Here's the question. We have 11 films with (10-11) faces. Which one has a surface energy of 0.244 J/m², within 0.040 J/m²? We calculate the surface energy with PBE in VASP 6.6.1, one candidate at a time. Earlier calculations gave the mean nearest-neighbour distance for every candidate. The table lists them.

| candidate | crystal structure | film | mean nearest-neighbour distance (Å) |
|---|---|---|---|
| Hf2P2S(10-11) | P-3m1 | 6.2 Å | 2.457 |
| CaZn2As2(10-11) | P-3m1 | 6.4 Å | 2.546 |
| Ni3S2(10-11) | R32 | 4.1 Å | 2.212 |
| LiNbO3(10-11) | R-3 | 17.3 Å | 1.916 |
| NaSbO3(10-11) | R-3 | 4.5 Å | 2.005 |
| BaAg2S2(10-11) | P-3m1 | 13.5 Å | 2.649 |
| Rb2O(10-11) | R-3m | 14.6 Å | 2.732 |
| GeBi2Te2S2(10-11) | R-3m | 3.5 Å | 2.661 |
| Al4C3(10-11) | R-3m | 11.5 Å | 1.963 |
| Ga2O3(10-11) | R-3c | 4.2 Å | 1.820 |
| AgAu4(10-11) | R-3m | 7.6 Å | 2.852 |

For films with (10-11) faces, a larger mean nearest-neighbour distance mostly goes with a lower surface energy. That is what earlier results show. So it guides our choice.

1. For Ga2O3(10-11), the surface energy is 1.154 J/m². That's our starting point.
2. Above target. Next is Rb2O(10-11), whose mean nearest-neighbour distance is larger, at 2.732 Å. We get 0.161 J/m².
3. Put a straight line through the last two results. It puts the target at a mean nearest-neighbour distance of about 2.656 Å. Of those left, GeBi2Te2S2(10-11) comes closest, at 2.661 Å. It gives 0.226 J/m².

That is within the tolerance of the target. So we have found it, after three runs.